**Data on MgCdCl4 (single layer): film height versus biaxial strain in its plane**

The search described below seeks the biaxial strain in its plane at which MgCdCl4 (single layer) has a film height of 2.834 Å, within 0.006 Å, with every run done with PBE in Quantum ESPRESSO 7.5. Runs are available at 0, +0.8, +1.6 and +3.2 % and at no other settings, which means the setting in question can only be one of these.

At 0 %, the first value obtained is 2.852 Å. With the first run placed at an extreme setting and its result too high, the remaining choices all lay on one side of it. The search therefore continued with +1.6 %, and the result there was 2.789 Å. A straight line through the last two runs reaches the target at about +0.46 %, so the nearest available setting, +0.8 %, is taken next and gives 2.821 Å. Although 2.834 Å falls between the results of the adjacent settings 0 % and +0.8 %, neither lies within the tolerance, so the search ends without a match. The best available setting is +0.8 %, giving 2.821 Å, and interpolating linearly between the two results gives about +0.46 %.